# Which of the crystals of space group I4/mmm has the desired maximum zone-centre phonon frequency without LO shift?

Out of 10 crystals of space group I4/mmm, we look for a crystal whose maximum zone-centre phonon frequency without LO shift comes to 103.44 cm⁻¹, allowing 10.00 cm⁻¹. Its maximum zone-centre phonon frequency without LO shift is computed candidate by candidate with PBEsol in CP2K. Earlier calculations give the volume per atom of each candidate, and these values are listed in the table below.

| candidate | volume per atom (Å³) |
|---|---|
| NbH | 9.835 |
| LiHf2 | 20.822 |
| CuAu2 | 15.167 |
| CaRh2P2 | 15.471 |
| LaSi2 | 24.993 |
| ScAg2 | 18.204 |
| CaIr2As2 | 18.890 |
| SnPb4Te5 | 34.152 |
| WSi2 | 13.424 |
| K5Sr2Bi3 | 43.883 |

Earlier results for crystals of space group I4/mmm show that those with a larger volume per atom mostly have a lower maximum zone-centre phonon frequency without LO shift. This trend guides the choice of which candidate to try next.

The first candidate is WSi2, and its maximum zone-centre phonon frequency without LO shift comes out as 455.09 cm⁻¹. Being above the target, the result points toward a larger volume per atom, so we calculate CaIr2As2 (18.890 Å³) and find 270.03 cm⁻¹. A straight line through the last two results puts the target at a volume per atom of about 23.810 Å³. Of the candidates left, LaSi2 comes nearest, at 24.993 Å³, and it gives 476.64 cm⁻¹. Contrary to the rule of thumb, LaSi2 takes us further from the target. The volume per atom evidently does not decide everything, and we carry on. Since the value lies above the target, we turn to a crystal with a larger volume per atom, namely SnPb4Te5 with 34.152 Å³, and obtain 109.36 cm⁻¹. This is within the tolerance around the target of 103.44 cm⁻¹, so the crystal sought has been found.